**Screening crystals of space group P-3m1 for a wanted value of shear modulus**

Here I look among 12 crystals of space group P-3m1 for one with a shear modulus of 67.4 GPa within 6.0 GPa, calculating each candidate in turn with PET-OMat-S in UPET 0.3.1. From earlier calculations, the candidates have the following formation energies.

| candidate | formation energy (eV/atom) |
|---|---|
| NiWP2 | -0.394 |
| Sc2ZrN3 | -1.956 |
| Hg2SnTe2Se | -0.116 |
| TaRu9W2 | -0.079 |
| Na3As2PH18 | 0.191 |
| TiVN2 | -1.403 |
| Ru2W | 0.235 |
| Lu2YCd3 | -0.324 |
| NaLi2LaBi2 | -0.686 |
| Ba2CaSi6 | -0.334 |
| Zr8Al4CN3 | -1.022 |
| Hf3CN2 | -1.586 |

I choose using a trend from earlier results for crystals of space group P-3m1: where the formation energy is higher, the shear modulus is mostly lower.

I begin with NiWP2 and get a shear modulus of 96.3 GPa. The result is above the target. Next I try TaRu9W2, whose formation energy is higher (-0.079 eV/atom), and obtain 144.8 GPa. Contrary to the rule of thumb, TaRu9W2 brings me further from the target. I note that the formation energy is not all that counts and carry on. To bring the value down I need a higher formation energy, so I calculate Ru2W (0.235 eV/atom) and find 67.3 GPa. This is the crystal I was looking for, found after three runs.